We sought to identify which of 11 crystals that contain silicon has an effective electron mass of 0.293 mₑ, to within 0.010 mₑ, by calculating the effective electron mass of one candidate at a time with PBEsol in the unnamed plane-wave code.

Prior calculations have established the minimum direct gap of all the candidates, and we summarise them as follows.

| candidate | minimum direct gap (eV) |
|---|---|
| Lu2Si2O7 (P2_1/m) | 5.0 |
| HfZnSi2O7 (C2) | 4.1 |
| LaYSi2O7 (C2) | 4.8 |
| SiSnC2 (P3m1) | 2.3 |
| Zn2SiSnP4 (I-4) | 1.4 |
| SiSnN2O (Cc) | 2.4 |
| Y2Si2Se7 (C2/m) | 1.0 |
| La2MgSiO6 (R-3) | 4.2 |
| Si3Ge5 (P-43m) | 0.4 |
| ZnSi2SnO7 (C2) | 3.2 |
| CaZnSi2O6 (C2/c) | 4.2 |

In previous work on crystals that contain silicon, crystals with a larger minimum direct gap were found for the most part to have a larger effective electron mass. This observation informed the order in which candidates were examined.

We began with LaYSi2O7, for which the effective electron mass was calculated to be 0.566 mₑ. To lower the value, a candidate with a smaller minimum direct gap was selected. ZnSi2SnO7, with 3.2 eV, gave 0.379 mₑ. Joining the last two results by a straight line gives a minimum direct gap of approximately 2.5 eV for the target. The candidate nearest to this, SiSnN2O (2.4 eV), returned 0.400 mₑ. SiSnN2O did not follow the expected trend and moved the result away from the target. Since the minimum direct gap evidently does not account for everything, further candidates were calculated. With the result above the target, the search moved to Y2Si2Se7, whose minimum direct gap is smaller at 1.0 eV, and obtained 0.295 mₑ. This crystal thus satisfies the target of 0.293 mₑ and concludes the search.